### Screening crystals that contain nickel for a target formation energy

One candidate at a time, the formation energy of 11 crystals that contain nickel is calculated with PBEsol in VASP until one lies within 0.0300 eV/atom of -1.3234 eV/atom.

Known in advance, the mean atomic mass of the candidates is shown below.

```
candidate	structure	mean atomic mass (u)
Fe2Ni4PdPt	Amm2	81.0
In2Ni6BiSb	Pmm2	91.3
Fe2CoNi2Pt3	Cmmm	109.2
NiRuSi2	Pmc2_1	54.0
InNiAg	I4mm	93.8
Al4NiRu3	Im-3m	58.7
GaNiO3	R-3	35.3
NiRu3Si8	R-3m	48.9
Al4NiCu2Pt	P4/mmm	61.1
Ni2CuAg	Heusler	72.2
NiPd3Ge4	Pm	83.6
```

For crystals that contain nickel, earlier results point to a link: a higher mean atomic mass usually comes with a higher formation energy. The search uses this as a guide.

1. First in line is Fe2CoNi2Pt3, whose formation energy is -0.1563 eV/atom.
2. Too high. Next comes NiRuSi2, whose mean atomic mass is lower, at 54.0 u, and its result is -0.6352 eV/atom.
3. With the result too high, GaNiO3 is chosen for its lower mean atomic mass of 35.3 u. It yields -1.3178 eV/atom.

With this result, the crystal sought has been found.